In this part I wanted to find out which of 13 crystals of space group R3 that contain oxygen has a band gap of 3.88 eV, within 0.20 eV. I calculated the band gap for one candidate at a time with G0W0@PBE in VASP 6.6.1. The crystal structures used here had already been relaxed with PBE. The candidates and their known mean atomic mass are given in the following table.

```
candidate   mean atomic mass (u)
ScGa3O6                    35.01
ZnCdSn2O6                  51.12
ZnCdSiGeO6                 37.45
Li2NbBiO6                  41.18
MgZnGe2O6                  33.09
Mg2SiSnO6                  29.14
YAl2InO6                   35.37
LaScAlBiO6                 51.58
ScGaIn2O6                  44.03
YSc2AlO6                   30.18
NaLiNb2O6                  31.17
ScAlGaInO6                 35.25
Mg2HfSiO6                  35.12
```

For crystals of space group R3 that contain oxygen, earlier results suggest that the band gap is mostly smaller when the mean atomic mass is higher. I used this rule to pick candidates. For MgZnGe2O6, the first candidate, I got a band gap of 4.67 eV. Because the result was too high, I looked for a higher mean atomic mass and chose ZnCdSiGeO6 at 37.45 u. I got 3.83 eV. This crystal matches the target of 3.88 eV within the tolerance, which ended my search.